Objective: find the biaxial strain in the (001) plane at which the volume per atom of AlIn4As4P (Cm) reaches 26.785 Å³ within 0.060 Å³. Each run is an r2SCAN calculation in VASP. Runs are available only at the following settings: -1, 0, +1 and +2 %.

First run: setting 0 %, result 26.642 Å³.

The current result is too low. It is known that stretching a crystal usually gives it more volume. Accordingly, +1 % is chosen next. Result: 26.939 Å³. The search ends without a setting that satisfies the tolerance. Adjacent settings 0 % and +1 % bracket the target of 26.785 Å³, but both miss it by more than the tolerance. 0 % comes closest, with 26.642 Å³. By linear interpolation, the target would be reached at about +0.5 %.